Pressure needed to reach a target lattice parameter c in ZnS (wurtzite)

The task is to find the pressure at which ZnS (wurtzite) has a lattice parameter c of 6.007 Å, to within 0.010 Å. The calculations use PET-OMAD-S in UPET 0.3.1. Calculations are available only at the following settings: 0, 2.5, 5 and 10 GPa.

We begin at 0 GPa, where the calculation gives 6.209 Å. The value so far is too high. Since pressure usually shortens the lattice parameters, the next setting to try is 2.5 GPa, which gives 6.147 Å. From the last two runs, a linear estimate places the target at roughly 8.1 GPa. The next run is at 10 GPa, the closest available setting, and yields 6.009 Å. This is within the tolerance, so the search ends here.